Finding the biaxial strain in the (100) plane at which LaLuAl2O6 (I-42m) attains a chosen band gap

Using r2SCAN in the unnamed code, I searched for the biaxial strain in the (100) plane at which the calculated band gap of LaLuAl2O6 (I-42m) equals 4.45 eV to within 0.02 eV. I took the crystal structures from earlier relaxations performed with PBEsol. Calculations can be carried out only at the following settings: -2.4, -1.2, 0, +1.2 and +2.4 %.

I began at 0 % and obtained 4.40 eV. The result is too low, but one point cannot show the direction of change, so I added a run at -1.2 %. This gave 4.45 eV. With this value inside the tolerance, I stopped the search after two runs in total.